### Matching a target ionisation energy within a set of films with (11-20) faces

We search 10 films with (11-20) faces for one with an ionisation energy of 5.976 eV to within 0.090 eV, running PBE calculations in CP2K 2026.2 one candidate at a time. The geometries used here come from an earlier relaxation with PBEsol.

Earlier calculations give the band gap of each candidate, listed below.

<table>
<tr><th>candidate</th><th>crystal structure</th><th>film</th><th>band gap (eV)</th></tr>
<tr><td>SnPbTeSe(11-20)</td><td>R3m</td><td>8.8 Å</td><td>0.76</td></tr>
<tr><td>Pb3TeSeS(11-20)</td><td>P3m1</td><td>8.7 Å</td><td>1.08</td></tr>
<tr><td>CaAlInO4(11-20)</td><td>R3m</td><td>6.8 Å</td><td>2.13</td></tr>
<tr><td>CdAs2O6(11-20)</td><td>P-31m</td><td>4.9 Å</td><td>2.32</td></tr>
<tr><td>YAlN2(11-20)</td><td>P3m1</td><td>3.4 Å</td><td>1.78</td></tr>
<tr><td>GaAgO2(11-20)</td><td>P3m1</td><td>9.4 Å</td><td>0.33</td></tr>
<tr><td>AlInP2(11-20)</td><td>R3m</td><td>4.0 Å</td><td>2.09</td></tr>
<tr><td>ScInN2(11-20)</td><td>R-3m</td><td>6.5 Å</td><td>0.45</td></tr>
<tr><td>Sc5Al3In2N10(11-20)</td><td>–</td><td>8 Å, In at the surface</td><td>0.30</td></tr>
<tr><td>Al2AsP(11-20)</td><td>P3m1</td><td>5.9 Å</td><td>1.08</td></tr>
</table>

For films with (11-20) faces, earlier results suggest a simple guide: a larger band gap usually comes with a higher ionisation energy.

Our first calculation is for CdAs2O6(11-20), and it gives an ionisation energy of 7.626 eV.

Too high. We move to Al2AsP(11-20), whose band gap is smaller at 1.08 eV, and get 5.683 eV.

Since the result is below the target, we pick a crystal with a larger band gap, namely AlInP2(11-20) (2.09 eV). It gives 5.961 eV.

This crystal is the one we were looking for, and the search stops here.